### Sifting through films that contain copper in pursuit of a given surface energy

Here the search runs over 10 films that contain copper: the aim is a surface energy of 1.213 J/m², within 0.020 J/m², and each candidate is calculated on its own with EAM in LAMMPS 22 Jul 2025.

For each candidate, the mean nearest-neighbour distance has already been calculated. Those values are as follows.

<table>
<tr><th>candidate</th><th>crystal structure</th><th>film</th><th>mean nearest-neighbour distance (Å)</th></tr>
<tr><td>Cu2Ag(11-20)</td><td>P-3m1</td><td>6.7 Å</td><td>2.5415</td></tr>
<tr><td>Al2CuAg(110)</td><td>P4mm</td><td>4.0 Å</td><td>2.6712</td></tr>
<tr><td>CoNiCu2(110)</td><td>Pmmm</td><td>8.1 Å</td><td>2.4903</td></tr>
<tr><td>CuAu3(110)</td><td>P4/mmm</td><td>8.1 Å</td><td>2.6363</td></tr>
<tr><td>Al2CuAg2(010)</td><td>Immm</td><td>7.8 Å</td><td>2.7550</td></tr>
<tr><td>TiCu2(001)</td><td>Cmcm</td><td>10.9 Å</td><td>2.5708</td></tr>
<tr><td>Cu3Au(111)</td><td>Cu3Au type</td><td>11.0 Å</td><td>2.5884</td></tr>
<tr><td>CuAg(001)</td><td>P2_1/m</td><td>12.0 Å</td><td>2.5889</td></tr>
<tr><td>Al4NiCu2(11-20)</td><td>R3m</td><td>5.5 Å</td><td>2.5665</td></tr>
<tr><td>TiAlCu2(110)</td><td>P4mm</td><td>10.3 Å</td><td>2.5776</td></tr>
</table>

The choice is guided by what earlier results show for films that contain copper: those with a larger mean nearest-neighbour distance mostly have a lower surface energy.

First up is TiCu2(001): its surface energy comes out at 1.561 J/m². Since the value is above the target, a crystal with a larger mean nearest-neighbour distance comes next. Al2CuAg(110), whose mean nearest-neighbour distance is 2.6712 Å, yields 1.192 J/m². From the last two results, the linear estimate is a mean nearest-neighbour distance of about 2.6655 Å. CuAu3(110) comes nearest among those not yet tried, with 2.6363 Å, and gives 1.332 J/m². So the search stops short. Taken together with the rule that has guided it, the results so far place the wanted mean nearest-neighbour distance between 2.6363 Å and 2.6712 Å, and not one of the candidates left to try lies there. Of everything calculated, Al2CuAg(110) came nearest, with 1.192 J/m².